At what biaxial strain in the (001) plane does the volume per atom of Ta5Nb (P2/m) reach 18.351 Å³, to within 0.010 Å³? This is answered with a series of r2SCAN calculations in VASP. Only the settings 0, +0.5, +1 and +1.5 % are available for runs in this workflow.

A first calculation at 0 % returns 18.098 Å³. Because stretching a crystal usually gives it more volume and the current value is too low, the workflow selects +0.5 % as the next setting. It returns 18.183 Å³.

A linear estimate from the last two results puts the target at roughly +1.49 %, so the next run is at +1.5 %. It gives 18.345 Å³. With this value inside the tolerance, the workflow finishes.